### Finding a set density of states near the Fermi level among films that contain zirconium

Aim: find which of 10 films that contain zirconium has a density of states near the Fermi level of 1.3 states/eV per atom, within 0.1 states/eV per atom. The density of states near the Fermi level is calculated with PBEsol in Quantum ESPRESSO, one candidate at a time.

Earlier calculations give the mean nearest-neighbour distance of each candidate. The table lists them.

| candidate | crystal structure | film | mean nearest-neighbour distance (Å) |
|---|---|---|---|
| ZrAg(110) | P4/nmm | 7.3 Å | 2.840 |
| Zr2CS(11-20) | P6_3/mmc | 6.8 Å | 2.305 |
| Zr3HfNbN5(010) | Imm2 | 6.8 Å | 2.177 |
| ZrHf3N4(11-20) | R-3m | 6.4 Å | 2.150 |
| Zr2Rh(101) | I4/mcm | 10.5 Å | 2.672 |
| Zr5CN4(100) | C2/m | 18.7 Å | 2.217 |
| ZrHfCN(11-20) | R3m | 8.1 Å | 2.184 |
| ZrTi3B2C2(100) | – | 9 Å, Zr at the surface | 2.016 |
| ZrSi(110) | Cmcm | 10.5 Å | 2.554 |
| Sc3Zr3Al2(111) | – | 10 Å, Zr at the surface | 2.961 |

Earlier results for films that contain zirconium show a trend. Those with a larger mean nearest-neighbour distance mostly have a higher density of states near the Fermi level. This guides the choice of candidates.

First candidate: Zr3HfNbN5(010). Its density of states near the Fermi level comes out at 0.4 states/eV per atom. Too low. So the next candidate has a larger mean nearest-neighbour distance. This is Sc3Zr3Al2(111), at 2.961 Å. Result: 1.3 states/eV per atom. The result is within the tolerance. This crystal is the answer. The search took two runs.